Using PBEsol in GPAW, runs at several settings of thickness of a film with (11-20) faces are made until the density of states near the Fermi level of HfTi2 (P-6m2) lies within 0.03 states/eV per atom of 1.92 states/eV per atom. At settings other than 4.7, 7, 9.3 and 11.6 Å, no runs are possible.

A first calculation at 11.6 Å yields 1.44 states/eV per atom. Result of the first run: too low, at an extreme setting. That leaves the settings on one side only. Next: 9.3 Å, which gives 1.56 states/eV per atom. Further in the same direction, at 7 Å, the result is 1.85 states/eV per atom. Since the last step helped but fell short, 4.7 Å comes next. It gives 1.94 states/eV per atom. Here the result meets the target of 1.92 states/eV per atom within the tolerance, and the search is finished.